## Worked example: choosing among crystals of three elements by minimum direct gap

We want to find, among 8 crystals of three elements, a crystal with a minimum direct gap of 1.718 eV, allowing 0.050 eV either way. The minimum direct gap is calculated one candidate after another with HSEsol in VASP. We start from structures that had already been relaxed with rev-vdW-DF2.

The mean atomic mass is already known for every candidate and is listed in the table below.

```
candidate  structure  mean atomic mass (u)
WMoSe4         P-6m2                 99.28
GeBi4Te7       P-3m1                150.15
MoTeSe        P6_3mc                100.84
PdSeS         Pca2_1                 72.48
AlB5P6            Pm                 22.24
CdPbTe2        P-3m1                143.70
GeSb2Te4         R3m                118.08
MgPb3O4         I4mm                 88.74
```

For crystals of three elements, earlier results indicate that mean atomic mass and minimum direct gap mostly run against each other. A higher mean atomic mass tends to mean a smaller value of minimum direct gap, and we let this steer the search. The search opens with CdPbTe2, whose minimum direct gap is 0.523 eV. This is too low, so we turn to a crystal with a lower mean atomic mass: MgPb3O4, whose mean atomic mass is 88.74 u. It gives 3.150 eV. A straight line through the last two results puts the target at a mean atomic mass of about 118.70 u. Of the candidates left, GeSb2Te4 comes nearest with 118.08 u, and it gives 0.436 eV. From a linear estimate through the last two results, the target should lie at a mean atomic mass near 104.22 u. Of the candidates still open, MoTeSe at 100.84 u is nearest. It gives 1.753 eV. With this result the search ends, since the crystal matches the target of 1.718 eV.